Task: find the biaxial strain in the (100) plane at which the strain normal to the plane of Ti3NbSi4 (Pmmm) reaches -0.702 % within 0.200 %, using LDA calculations in SIESTA. Runs are possible only at -1.5, -0.75, +0.75 and +1.5 %.

The first run, at -1.5 %, gives 1.641 %.

Because a crystal that is stretched in a plane usually gets thinner across it, a value that is too high calls for +0.75 %. Result: -0.688 %.

The target of -0.702 % is met within the tolerance, and the search stops here.